For BaF2 (fluorite), which pressure gives a lattice parameter a of 5.9081 Å within 0.0100 Å? Calculations with PET-OMAD-S+D3(BJ) in UPET 0.3.1 answer this. Runs are possible at 0, 2, 4, 6 and 8 GPa only.

The first run is at 0 GPa. It gives 6.1176 Å. The value so far is too high. Since pressure usually shortens the lattice parameters, the next setting is 4 GPa. It gives 5.9996 Å. A linear estimate puts the target near 7.1 GPa. The run at 8 GPa, the nearest available, gives 5.9148 Å. This falls within the tolerance, and the search is done.

The table gives every run described above, in order of execution.

| pressure (GPa) | a (Å) |
|---|---|
| 0 | 6.1176 |
| 4 | 5.9996 |
| 8 | 5.9148 |